Finding the biaxial strain in the (001) plane that gives Y3AlO6 (Cm) a chosen density

The question here is at which biaxial strain in the (001) plane the density of Y3AlO6 (Cm) reaches 4.80 g/cm³, within 0.02 g/cm³. We answer it with PET-OMAD-S calculations in UPET. The settings we can run are -2.4, -1.2, 0, +1.2 and +2.4 %, and those are the only ones available to us.

We begin at +2.4 %, which gives 4.52 g/cm³.

The result is too low. It helps to recall that stretching a crystal usually lowers its density. Following that, we try 0 %, which gives 4.66 g/cm³.

A straight line through the last two runs reaches the target at about -2.4 %. The nearest setting we can use is -2.4 %, and it gives 4.83 g/cm³.

Since the results at -2.4 % and 0 % fall on opposite sides of the target, we go to -1.2 %, between the two. That gives 4.75 g/cm³.

There is no setting left to try. Between -2.4 % and -1.2 %, which are neighbours, the result passes 4.80 g/cm³, but both runs fall outside the tolerance. We report -2.4 % as the closest, with 4.83 g/cm³, and note that a straight line between the two results gives about -1.9 %.